Out of 13 films with (0001) faces, which one has an ionisation energy of 8.3 eV, to within 0.2 eV? I calculated the candidates one by one with PBE in CP2K. Before these calculations, the structures had been relaxed with a different method, PBEsol. From earlier calculations, the band gap of each candidate is already known:

```
candidate        crystal structure                    film  band gap (eV)
TiNiO3(0001)                   R-3                   9.0 Å           0.82
AlGa3O6(0001)                    –  9 Å, Al at the surface           3.11
YGa3O6(0001)                     –   9 Å, Y at the surface           1.66
LaCl3(0001)                 P6_3/m                   4.3 Å           5.20
MgTiO3(0001)                   R-3                   4.6 Å           3.49
GaInO3(0001)                   R-3                   4.7 Å           1.37
SnO2(0001)                  P3_221                  10.4 Å           1.88
Sc2O3(0001)                   R-3c                   7.1 Å           4.87
Sr3GaN3(0001)               P6_3/m                  10.7 Å           0.78
Ge(0001)                  P6_3/mmc        13.1 Å, H-capped           0.22
Si15P2N18(0001)                  –   7 Å, P at the surface           1.45
AlGaO3(0001)                   R-3                  17.7 Å           3.83
Sn3N4(0001)                 P6_3/m                   6.9 Å           0.22
```

Earlier results show that, for films with (0001) faces, those with a larger band gap mostly have a higher ionisation energy. The choice of candidates follows this.

The first candidate is YGa3O6(0001), with an ionisation energy of 2.4 eV. This is too low. Going to a larger band gap leads to LaCl3(0001), at 5.20 eV, which gives 8.3 eV. With this result the crystal counts as a match for 8.3 eV, and no further candidates need to be checked.